**Controlling the density of MnPS3 (C2/m) with the strain along [100] under uniaxial stress**

Our aim is a density of 3.086 g/cm³ for MnPS3 (C2/m), within 0.004 g/cm³, by choosing the strain along [100] under uniaxial stress. We find the right setting through rev-vdW-DF2 calculations done with VASP 6.6.1. Calculations can be run only at the settings -4.5, -3, -1.5 and 0 %.

We start with 0 % and obtain 3.034 g/cm³. We know that stretching a crystal usually lowers its density. With the current value too low, this points to -1.5 % as the next setting, and the run there gives 3.061 g/cm³. A linear estimate from the last two runs points to about -2.9 %. The nearest setting we can use is -3 %, and it gives 3.088 g/cm³. This is within the tolerance, so the search ends here.